The task is to find which of 9 films with (11-20) faces has a surface energy of 1.066 J/m², within 0.030 J/m². The surface energy is calculated for one candidate at a time, with r2SCAN in GPAW 26.7.0.

Earlier calculations give the mean nearest-neighbour distance of each candidate. The table lists them.

```
candidate,crystal structure,film,mean nearest-neighbour distance (Å)
CsGeCl3(11-20),R3m,3.9 Å,2.5755
CsLiS(11-20),P6_3/mmc,8.5 Å,2.6360
AlGa2As3(11-20),P3m1,6.0 Å,2.4429
BaSi2(11-20),CdI2 type,10.1 Å,2.7431
GaAlAs2(11-20),R3m,6.0 Å,2.4418
SiGe2C(11-20),P3m1,5.3 Å,2.0567
InAgSe2(11-20),P3m1,4.3 Å,2.5250
SnPb2Te2Se(11-20),P-3m1,4.4 Å,2.8828
AlGeP(11-20),P3m1,9.8 Å,2.3616
```

The candidates are films with (11-20) faces. For such films with (11-20) faces, earlier results link a larger mean nearest-neighbour distance with a lower surface energy in most cases. The choice relies on this link.

1. The opening candidate is BaSi2(11-20), with a result of 0.465 J/m².
2. The value falls short. A smaller mean nearest-neighbour distance should help. AlGeP(11-20) has 2.3616 Å and gives 1.078 J/m².

This crystal is the one sought. The search ends.